### A target volume per atom among crystals that contain indium

To find which of 13 crystals that contain indium reaches a volume per atom of 26.2 Å³ within 0.7 Å³, the candidates are calculated one by one with TPSS in VASP 6.6.1. The mean atomic mass is already known for every candidate and is listed below.

| candidate | structure | mean atomic mass (u) |
|---|---|---|
| AlInSbN | P-4m2 | 69.39 |
| Al2InSb2As | P3m1 | 81.20 |
| In2Si2O7 | C2/m | 36.16 |
| In4SbAs3 | P3m1 | 100.73 |
| Al2GaInP4 | Amm2 | 45.30 |
| InAlN2 | Pmc2_1 | 42.45 |
| Ga5InN6 | P3m1 | 45.62 |
| AlIn2As2P | Cm | 72.91 |
| In5BAs4P2 | P1 | 78.88 |
| GaInN2 | R3m | 53.14 |
| GaIn2N3 | I4/mmm | 56.90 |
| InBr | CsCl type | 97.36 |
| In4CN3 | Pm-3m | 64.16 |

Earlier results for crystals that contain indium show that those with a higher mean atomic mass mostly have a larger volume per atom. This guides the choice among the candidates. With InBr as the first candidate, the result is 30.5 Å³. The result is too high, so the next candidate should have a lower mean atomic mass: Al2InSb2As, at 81.20 u, which gives 29.4 Å³. Since the value is too high, a crystal with a lower mean atomic mass is chosen next. This is AlIn2As2P, with 72.91 u, and it gives 26.0 Å³. Here the tolerance is met, and this crystal is the one that was looked for.